## Exercise: choosing among crystals that contain caesium by band gap

Problem: 12 crystals that contain caesium are candidates for a band gap of 7.78 eV, within 0.20 eV. We calculate them one by one with G0W0@PBE in VASP 6.6.1. A separate method, r2SCAN, was used to relax the structures first. The candidates, with their known mean atomic mass:

\begin{tabular}{lr}
\hline
candidate & mean atomic mass (u) \\
\hline
CsCaF3 (cubic perovskite) & 46 \\
CsSnIBr2 (P4/mmm) & 108 \\
CsH (rock salt) & 67 \\
CsRbNaYCl6 (F-43m) & 54 \\
CsPbBrCl2 (P4/mmm) & 98 \\
CsNaYTlCl6 (F-43m) & 66 \\
CsPbI3 (cubic perovskite) & 144 \\
CsBiF4 (R-3m) & 70 \\
Cs2ZrBr6 (Fm-3m) & 93 \\
CsGeI3 (R3m) & 117 \\
CsCdCO3F (P-6m2) & 46 \\
Cs2LiYCl6 (Fm-3m) & 57 \\
\hline
\end{tabular}

Earlier results for crystals that contain caesium show mean atomic mass and band gap mostly moving in opposite directions: a higher mean atomic mass, a smaller band gap. The next candidate is chosen accordingly.

We start with CsSnIBr2: 0.96 eV. The result is below the target, so we move to a lower mean atomic mass and take CsCaF3, at 46 u. Result: 10.40 eV. The last two results, on a straight line, meet the target at a mean atomic mass of about 63 u. Nearest among those left: CsNaYTlCl6, 66 u, giving 6.60 eV. A linear estimate places the target at about 60 u in mean atomic mass. Of the remaining crystals, Cs2LiYCl6 (57 u) is nearest. Result: 7.75 eV. This is the one looked for. It agrees with 7.78 eV within the tolerance.